Here the task is to find the biaxial strain in the (0001) plane that brings the density of MnFeGe2 (P6/mmm) to 7.856 g/cm³, with a tolerance of 0.009 g/cm³. The runs are done with LDA in Quantum ESPRESSO. My calculations are limited to the following settings: -0.5, 0, +0.5 and +1 %.

My first calculation is at +1 %. It gives 7.686 g/cm³. The current result is too low. I use the fact that stretching a crystal usually lowers its density, so 0 % is the natural next step. It gives 7.800 g/cm³. From a straight line through the two latest points I estimate about −0.49 %. So I run at −0.5 %, the nearest setting available, and find 7.858 g/cm³. This is close enough to the target of 7.856 g/cm³, and the search ends after three runs.

Here I summarise all of the runs above, keeping the order in which I made them.

| strain (%) | density (g/cm³) |
|---|---|
| 1 | 7.686 |
| 0 | 7.800 |
| −0.5 | 7.858 |